Which of these 11 crystals of space group P-43m has a band gap of 1.288 eV? We accept anything within 0.080 eV and check candidates one by one with mBJ calculations in VASP 6.6.1. Before any of this, the structures had already been relaxed with r2SCAN.

For every candidate we already know the mean atomic mass, listed below.

```
candidate    mean atomic mass (u)
Y2Mg3P4                      41.6
Al3InSb4                     85.4
Cd4TeSe3                    101.8
Cd4Te3Se                    113.9
In4SbP3                      84.2
CdHg3Se4                    128.8
Y2Mg3As4                     61.2
Y2Mg3Bi4                    120.7
Zn3BeTe4                     89.4
Hf3GeO8                      61.3
Hf4CoIr3Sb4                 153.0
```

Earlier results for crystals of space group P-43m show that those with a higher mean atomic mass mostly have a smaller band gap, and we use this to guide the choice.

Our first choice is Hf3GeO8, and we get 6.150 eV. Too high. Hf4CoIr3Sb4, whose mean atomic mass is 153.0 u, is higher in mean atomic mass and gives 1.256 eV. This is the one, so we stop the search here.